I wanted to find the strain along [001] under uniaxial stress at which PtSi (Pnma) has a volume per atom of 14.944 Å³, give or take 0.007 Å³, and used PBEsol in GPAW to get there. The only settings I can do runs at are 0, +1, +2 and +3 %.

My first run was at +1 %, which gives 14.993 Å³.

At this point the value is too high. Since stretching a crystal usually gives it more volume, I moved to 0 %, which gave 14.948 Å³.

This is close enough to 14.944 Å³, so no further runs were needed.